This search looks for the biaxial strain in the (010) plane giving Ga3InO6 (Cm) a band gap of 1.483 eV, with a tolerance of 0.020 eV. Each run is a PBE calculation in VASP. Worth bearing in mind that runs are limited to 0, +1.5, +3 and +4.5 %.

We begin at +4.5 %, which gives 1.187 eV.
As the opening run used the end-most setting and the result was too low, the search can only go one way from here. +1.5 % gave 1.488 eV.
That is within the tolerance of the target, so the search stops here after two runs.
If one interpolates between the runs, the setting for exactly 1.483 eV comes out near +1.55 %.